Adjustment of strain along [100] under uniaxial stress to meet a band gap specification for ZrHf2TiO8 (Pmm2)

This memo reports a search for the strain along [100] under uniaxial stress at which ZrHf2TiO8 (Pmm2) has a band gap of 2.067 eV, to within 0.006 eV. All runs use PBE in VASP 6.6.1. Runs are available only at -1.5, 0, +1.5 and +3 %.

Run 1 was made at 0 % and gave 2.132 eV. Since the value is too high and the direction is not yet known, a second run was made at -1.5 %. It gives 2.190 eV. A straight line through the last two runs reaches the target at about +1.7 %. The nearest available setting is +1.5 %, which gives 2.087 eV. Continuing in the same direction to +3 % yields 2.056 eV. No available setting meets the target. Neighbours +1.5 % and +3 % bracket 2.067 eV, yet both miss the tolerance. Closest: +3 %, at 2.056 eV. Linear interpolation puts the target at about +2.5 %.

Each run discussed so far appears in the following table, listed in the order it was made.

```
strain (%)  band gap (eV)
0                   2.132
-1.5                2.190
1.5                 2.087
3                   2.056
```